The task was to find which of 12 crystals of two elements has a maximum zone-centre phonon frequency without LO shift of 276.54 cm⁻¹, within 6.00 cm⁻¹. The maximum zone-centre phonon frequency without LO shift was calculated for one candidate at a time with PBE in VASP. Earlier calculations had given the following values of mean nearest-neighbour distance for the candidates.

| candidate | mean nearest-neighbour distance (Å) |
|---|---|
| CdAs2 (Pna2_1) | 2.52 |
| AlCo (CsCl type) | 2.47 |
| FeRu (CsCl type) | 2.56 |
| NbAl (P4/mmm) | 2.83 |
| KF (rock salt) | 2.71 |
| GaCu (P4/mmm) | 2.70 |
| FeNi2 (I4/mmm) | 2.50 |
| GaFe3 (Fm-3m) | 2.49 |
| CuRu3 (P4/mmm) | 2.66 |
| RuO2 (rutile) | 1.96 |
| Al2Mo (I4/mmm) | 2.69 |
| Ga2Cu (P4/mmm) | 2.56 |

Previous results for crystals of two elements had shown that a larger mean nearest-neighbour distance was mostly accompanied by a lower maximum zone-centre phonon frequency without LO shift, and the next pick was based on this.

Run one was done for CuRu3 and gave 229.37 cm⁻¹. The value was below the target. FeRu followed, with a smaller mean nearest-neighbour distance of 2.56 Å, and yielded 188.84 cm⁻¹. The result for FeRu moved away from the target, contrary to the rule of thumb, so the mean nearest-neighbour distance was not all that counted. The search continued. To bring the value up, a smaller mean nearest-neighbour distance was needed. AlCo, at 2.47 Å, was calculated and returned 327.31 cm⁻¹. The last two results, joined by a straight line, indicated a mean nearest-neighbour distance of roughly 2.50 Å. The next candidate was FeNi2 (2.50 Å), giving 278.65 cm⁻¹. This crystal satisfied the criterion, and the search was closed.